**Locating the biaxial strain in the (0001) plane that yields the required density in MnCoP (P-62m)**

This entry records a search for the biaxial strain in the (0001) plane that brings the density of MnCoP (P-62m) to 6.909 g/cm³, with a tolerance of 0.010 g/cm³. Each run uses PBE in Quantum ESPRESSO 7.5. Runs can be carried out at -1.2, 0, +1.2 and +2.4 %, and nowhere in between.

Starting at 0 %, the result is 7.089 g/cm³. At this stage the result is too high. It is known that stretching a crystal usually lowers its density, so the search moved to +1.2 %, which gave 6.996 g/cm³.

On a linear estimate from the two latest runs, the target lies near +2.3 %. The nearest setting is +2.4 %, giving 6.907 g/cm³. This lies within the tolerance, so the search ends here.

Below is the full set of runs, listed in the order performed.

```
strain (%)	density (g/cm³)
0	7.089
1.2	6.996
2.4	6.907
```